### The ionisation energy of films with (100) faces: a targeted search

This page records a search among 9 films with (100) faces for an ionisation energy of 6.1 eV (tolerance 0.1 eV). Each candidate was calculated individually with optB88-vdW as implemented in SIESTA. Structural relaxation was carried out beforehand with r2SCAN, and the resulting structures were used without further change. The table below gives, for each candidate, the band gap obtained in earlier calculations.

```
candidate,crystal structure,film,band gap (eV)
Mg2Cd2HgTeSe4(100),C2,4.8 Å,1.397
AlGa2Sb3(100),Imm2,6.5 Å,0.175
AlGa4As5(100),Imm2,8.1 Å,1.182
YClO(100),P4/nmm,7.7 Å,4.500
AlIn2As3(100),I-4m2,6.3 Å,0.469
Sr2TiSnO6(100),P4/mbm,8.5 Å,2.203
LaZnSbO(100),P4/nmm,4.2 Å,0.673
LiC(100),Immm,7.3 Å,3.481
Ge(100),P4_32_12,"14.8 Å, H-capped",0.954
```

The selection is guided by earlier results for films with (100) faces: in these, a larger band gap mostly goes with a higher ionisation energy. The first candidate is Ge(100), whose ionisation energy comes out as 5.0 eV. The value lies below the target. Sr2TiSnO6(100), whose band gap is larger at 2.203 eV, is therefore calculated next and gives 6.1 eV. The result falls within the tolerance, so this crystal is the one that was looked for, and the search ends after two runs.